# Search among crystals that contain lithium for a crystal with the wanted band gap

Among 8 crystals that contain lithium, we look for one whose band gap equals 3.38 eV, within 0.20 eV, calculating one candidate after another with mBEEF in VASP. For each candidate, earlier calculations supply the mean nearest-neighbour distance, shown in the table that follows.

| candidate | mean nearest-neighbour distance (Å) |
|---|---|
| LiCo2Ge (Heusler) | 2.383 |
| Li2Al2SeS3 (C2) | 2.312 |
| LiTaO3 (R3c) | 1.916 |
| LiGaSnS4 (I-4) | 2.324 |
| LiGaSeS (I2_12_12_1) | 2.364 |
| NaLi2As (Heusler) | 2.747 |
| Na5Li3 (Im-3m) | 3.375 |
| Li4SnO4 (Cmcm) | 1.939 |

Among crystals that contain lithium, a larger mean nearest-neighbour distance mostly goes with a smaller band gap, according to earlier results. The search uses this to choose among the candidates. We start with Na5Li3, which gives 0.00 eV. Since the value is too low, the next choice is LiCo2Ge, with a smaller mean nearest-neighbour distance of 2.383 Å. The calculation returns 0.00 eV. This is too low, so the next candidate has a smaller mean nearest-neighbour distance: LiTaO3, at 1.916 Å. It gives 4.40 eV. From a straight line through the two latest points, the target lies at a mean nearest-neighbour distance of about 2.024 Å. Among the rest, Li4SnO4 with 1.939 Å is closest. It returns 3.36 eV. This crystal matches the target of 3.38 eV, so no further candidate is needed.